**Searching crystals that contain aluminium for a target formation energy**

Which of 16 crystals that contain aluminium has a formation energy of -1.053 eV/atom, within 0.050 eV/atom? Candidates are calculated one at a time with PET-MAD-S 1.6 in UPET.

Known mean nearest-neighbour distances of the candidates, taken from earlier calculations:

<table>
<tr><th>candidate</th><th>structure</th><th>mean nearest-neighbour distance (Å)</th></tr>
<tr><td>AlGa4P5</td><td>R3m</td><td>2.360</td></tr>
<tr><td>TiAl6Mo</td><td>P4/mmm</td><td>2.668</td></tr>
<tr><td>AlGa2Au3Te6</td><td>Cm</td><td>2.642</td></tr>
<tr><td>AlGaAg6F12</td><td>R-3m</td><td>2.030</td></tr>
<tr><td>AlGaIn2SbAs3</td><td>Pm</td><td>2.539</td></tr>
<tr><td>ScAl2BN4</td><td>P3m1</td><td>1.794</td></tr>
<tr><td>AlInSe3</td><td>R32</td><td>2.599</td></tr>
<tr><td>Al8Si2GeC3</td><td>Cm</td><td>2.145</td></tr>
<tr><td>Sc3AlIn3N7</td><td>Cm</td><td>2.194</td></tr>
<tr><td>AlGa4Sb4N</td><td>Cm</td><td>2.385</td></tr>
<tr><td>AlGa3Bi4</td><td>P-43m</td><td>2.755</td></tr>
<tr><td>AlGaIn4P6</td><td>Cm</td><td>2.468</td></tr>
<tr><td>AlCu2Au</td><td>F-43m</td><td>2.610</td></tr>
<tr><td>Al5AgWMo</td><td>P4/mmm</td><td>2.715</td></tr>
<tr><td>TiAl6W</td><td>P4/mmm</td><td>2.678</td></tr>
<tr><td>Al3Ga5N8</td><td>I-4m2</td><td>1.909</td></tr>
</table>

Guiding the choice: in earlier results for crystals that contain aluminium, those with a larger mean nearest-neighbour distance mostly had a higher formation energy.

First candidate: Al8Si2GeC3, with a formation energy of 0.095 eV/atom. Too high. Next is ScAl2BN4, which has a smaller mean nearest-neighbour distance (1.794 Å), giving -1.245 eV/atom. The two most recent results, joined by a straight line, point to a mean nearest-neighbour distance of roughly 1.844 Å. Al3Ga5N8, with 1.909 Å, is the nearest remaining candidate, and its calculation gave -1.034 eV/atom. Close enough to -1.053 eV/atom. This crystal is the one, found after three runs.